**A crystal with a chosen effective hole mass among crystals of three elements**

The task is to find which of 10 crystals of three elements has an effective hole mass of 0.929 mₑ, within 0.060 mₑ. The effective hole mass is calculated for one candidate at a time, with PBEsol+D3(BJ) in GPAW. For each candidate, the minimum direct gap is known from previous calculations. The table collects these values.

```
candidate,minimum direct gap (eV)
CsSnAs (P6_3mc),0.455
LiGaO2 (R-3m),4.086
GePbC2 (P-4m2),0.585
Na3ClO (Pm-3m),2.222
Al3AsP2 (P3m1),2.385
LiAlC (half-Heusler),3.389
CaMg2Sb2 (P-3m1),1.439
Ga2InP3 (P3m1),1.057
LiAlO2 (R-3m),6.599
BeHgS2 (R3m),0.850
```

Among crystals of three elements, a larger minimum direct gap mostly goes with a larger effective hole mass. Earlier results show this. The choice of candidate follows from it.

The first candidate is LiGaO2. Its effective hole mass comes out at 1.477 mₑ. The result is above the target. So a crystal with a smaller minimum direct gap comes next: Al3AsP2, at 2.385 eV. It yields 0.312 mₑ. The last two results define a straight line. It reaches the target at a minimum direct gap of roughly 3.286 eV. LiAlC, at 3.389 eV, is the nearest remaining crystal. It yields 0.429 mₑ. After three runs, the search stops. The wanted crystal should have a minimum direct gap from 3.389 eV to 4.086 eV. That follows from the results and the rule used so far. No candidate left to try lies in this interval. The closest result is that of LiAlC, with 0.429 mₑ.